The question here is at which biaxial strain in the (110) plane the density of states near the Fermi level of Rh (fcc) reaches 1.244 states/eV per atom, within 0.006 states/eV per atom. We answer it with OFR2 calculations in VASP. We were able to run the calculations at -2, -1, 0, +1 and +2 %, and at no other settings.

A first calculation at 0 % gives a value of 1.291 states/eV per atom.

This is too high, and a single run does not show which way to go. A second run at +2 % gives 1.369 states/eV per atom.

A straight line through the last two runs reaches the target at about −1.2 %. The nearest available setting is −1 %, which gives 1.262 states/eV per atom.

Since the result is closer but still short of the target, we continue to −2 %, which yields 1.244 states/eV per atom.

Since this matches the target of 1.244 states/eV per atom within the tolerance, no further runs are needed.